The goal is a strain normal to the plane of -1.9 % for MgZn4Cd3O8 (P3m1), within 0.2 %. We vary the biaxial strain in the (0001) plane and calculate with MACE-MPA-0 in MACE. Calculations are available only at -2, -1, +1 and +2 %.

We start at -2 %. This gives 1.8 %. The value so far is too high. Since a crystal that is stretched in a plane usually gets thinner across it, the next run uses +1 %. It gives -1.0 %.

A straight line through the last two runs reaches the target at about +2.0 %. The nearest available setting is +2 %. It gives -2.0 %. This value is close enough to -1.9 %. The search is complete after three runs.